# Density of states near the Fermi level of W (bcc) as a function of thickness of a film with (110) faces

We want the thickness of a film with (110) faces that brings the density of states near the Fermi level of W (bcc) to 0.89 states/eV per atom. A deviation of up to 0.01 states/eV per atom is accepted. The runs use PBEsol, in Quantum ESPRESSO. Runs are only possible at 6.7, 9, 11.2 and 13.5 Å.

The first run is at 9 Å. It gives 0.70 states/eV per atom. The result lies below the target, and one run gives no direction. So we also run at 13.5 Å, which gives 0.62 states/eV per atom. The value moved away from the target. So we go the other way, to 6.7 Å. This gives 0.89 states/eV per atom. That lies within the tolerance. The search is complete after three runs.

For reference, the runs are set out below in the order in which they were done.

| thickness (Å) | DOS within 0.2 eV of the Fermi level (states/eV per atom) |
|---|---|
| 9 | 0.70 |
| 13.5 | 0.62 |
| 6.7 | 0.89 |